Aim: to find the pressure at which the lattice parameter a of GaInP2 (P3m1) reaches 3.944 Å, within 0.002 Å. Method: LDA calculations in GPAW. The available settings are limited to 0, 0.5, 1 and 1.5 GPa, and each run uses one of these.

Run 1, at 0 GPa, gives 3.964 Å.

At this stage the result is too high, and pressure usually shortens the lattice parameters. Setting 0.5 GPa is therefore run next. It gives 3.955 Å.

On a linear estimate the target lies at about 1.11 GPa. Of the settings available, 1 GPa is nearest. It gives 3.947 Å.

Right direction, insufficient step. Next run at 1.5 GPa: 3.938 Å.

The search ends without a match. Settings 1 GPa and 1.5 GPa are adjacent, and their results bracket the target of 3.944 Å, yet both fall outside the tolerance. The closest is 1 GPa, giving 3.947 Å. Linear interpolation between them places the target at about 1.17 GPa.